The aim is to find, among 11 crystals of space group P-4m2 that contain germanium, one with a band gap of 0.31 eV, give or take 0.05 eV. Candidates are calculated one by one with LDA in VASP.

Each candidate's mean atomic mass is already available. Here they are.

```
candidate      mean atomic mass (u)
Hf4TiSi2GeO16                    48
Ga2FeWGe2                        87
ZrGeO4                           38
Si3Ge                            39
CdGeBi2                         151
ZrTiNi2Ge2                       67
SiGeS4                           38
SiGe2Sn                          73
Ti2NiPtGe2                       82
SiGe2Pb                          95
Ga2FeMoGe2                       73
```

The choice is guided by a trend seen earlier for crystals of space group P-4m2 that contain germanium: those with a higher mean atomic mass tend to have a smaller band gap. We start with SiGeS4. Its band gap comes out at 1.21 eV. That is too high, so a crystal with a higher mean atomic mass is next: ZrTiNi2Ge2, whose mean atomic mass is 67 u. It gives 0.67 eV. The last two results, taken on a straight line, suggest a mean atomic mass of roughly 86 u. Nearest to that among the rest is Ga2FeWGe2 (87 u), giving 0.00 eV. By a straight line through the two latest points, the target corresponds to a mean atomic mass of about 78 u. We pick Ti2NiPtGe2, at 82 u, and get 0.33 eV. This crystal fits the target, and the search ends here.